In this example we wanted to know at which biaxial strain in the (100) plane the band gap of Sr3HfTi2O9 (P4/mmm) reached 1.804 eV, within 0.001 eV. We answered this with PBEsol calculations in VASP 6.6.1. We restricted ourselves to -1, -0.5, 0, +0.5 and +1 %, because no calculations could be carried out at any other setting.

At 0 %, the first calculation gave 1.773 eV. The result was too low. With only one point we could not know which way to go, so a second run at +1 % followed. It gave 1.719 eV. We drew a straight line through the last two results. It crossed the target at about −0.57 %, so we ran the nearest available setting, −0.5 %, and got 1.802 eV. That step was in the right direction but too short, so we continued to −1 %. It gave 1.804 eV. That was close enough, and the search ended here.